Finding the pressure at which BaTiO3 (R3m) reaches a target mean nearest-neighbour distance

The aim is to find the pressure at which BaTiO3 (R3m) has a mean nearest-neighbour distance of 2.0579 Å, to within 0.0020 Å. The runs use PET-OMAD-S in UPET 0.3.1. Keep in mind that runs are restricted to 0, 2.5, 5 and 7.5 GPa.

Run one is at 0 GPa and yields 2.0523 Å.

Too low on the first run, at the edge of the range. Only one direction is left to search. With 2.5 GPa, the result is 2.0581 Å. Good enough. The search is finished.